The task is to find the pressure that brings the minimum direct gap of SiO2 (rutile) to 5.44 eV, within 0.02 eV, with PBEsol calculations in FLEUR. Runs could be performed at 0, 2.5, 5 and 7.5 GPa and at no other settings.

The search starts at 0 GPa, which gives 5.32 eV. The first run, at the extreme end of the available settings, gives a value below the target, so only the settings on one side remain. The next is 2.5 GPa, which gives 5.45 eV. This is close enough to the target, and two runs suffice. An interpolation between the runs places exactly 5.44 eV at about 2.31 GPa.